At what biaxial strain in the (100) plane does AlGaIn2As4 (Pm) reach a minimum direct gap of 0.771 eV, within 0.002 eV? I worked it out with LAK calculations in VASP. I took the crystal structures from an earlier relaxation with PBE and did not relax them again. The only settings I can do runs at are -3, -1.5, 0, +1.5 and +3 %.

I started at 0 % and got 0.706 eV. That is too low, and one run doesn't tell me which way to go, so I made a second run at -1.5 %. It gives 0.767 eV. The change was in the right direction, just too small, so the next run was at -3 %, which gives 0.771 eV. That is within the tolerance, so I stopped there.